Which of 11 crystals of four elements has a density of 4.5 g/cm³, within 0.1 g/cm³? To answer this, the density is calculated for one candidate at a time with LDA in SIESTA 5.4.2. Listed below is the mean atomic mass of each candidate, known before the search.

```
candidate             mean atomic mass (u)
GaAgTeSe (Pm)                        96.04
VMoSn2Se8 (P2/m)                     84.67
Hf2TiVO8 (Imm2)                      48.65
Sr3Ga2Cl2O5 (I4/mmm)                 46.10
Al2CuAgTe4 (Aem2)                    91.97
Al2GaInSe6 (P-3m1)                   71.23
Mg5Hg3SeS7 (P3m1)                    64.17
MgCd4Te2S3 (I4mm)                    82.53
Sc2GaInSe6 (R3)                      74.83
Ga2InAsP2 (Imm2)                     65.19
KMg2GaS4 (I-42m)                     35.71
```

Earlier results for crystals of four elements show that those with a higher mean atomic mass mostly have a higher density, and this guides the choice.

First in line is Sc2GaInSe6. Its calculated density is 5.4 g/cm³. This is too high, so a crystal with a lower mean atomic mass comes next: Ga2InAsP2, whose mean atomic mass is 65.19 u. It gives 4.9 g/cm³. Joining the last two results by a straight line gives a mean atomic mass of roughly 57.48 u for the target. With a mean atomic mass of 64.17 u, Mg5Hg3SeS7 is the closest of those left, and its result is 4.5 g/cm³. The result matches the target of 4.5 g/cm³ within the tolerance, so this is the crystal that was looked for.